Among 12 crystals of space group R3m that contain sulfur, we seek one whose volume per atom is 24.57 Å³ within 0.50 Å³, calculating candidates one by one with PBE+D3(BJ) in VASP.

Known values of mean atomic mass for the candidates are as follows.

| candidate | mean atomic mass (u) |
|---|---|
| BiSb3S6 | 77 |
| Al2SeS | 41 |
| LiBS2 | 20 |
| K4PbCS | 58 |
| Mg2SeS | 40 |
| NbTeS | 84 |
| ZnGeS3 | 47 |
| InAuTeS | 118 |
| VS2 | 38 |
| InSb3Se3S3 | 81 |
| Cd2SeS | 84 |
| Ga4TeSe2S | 75 |

For crystals of space group R3m that contain sulfur, earlier results link a higher mean atomic mass with a larger volume per atom in most cases, which indicates where to look next.

The search opens with ZnGeS3, at 18.77 Å³. A value that is too low calls for a higher mean atomic mass, so BiSb3S6, whose mean atomic mass is 77 u, is calculated next, giving 24.05 Å³. The last two results, taken along a straight line, suggest a mean atomic mass of roughly 80 u. Among the candidates left, InSb3Se3S3 with 81 u is the closest match and gives 24.57 Å³. This is the crystal sought, and the search ends.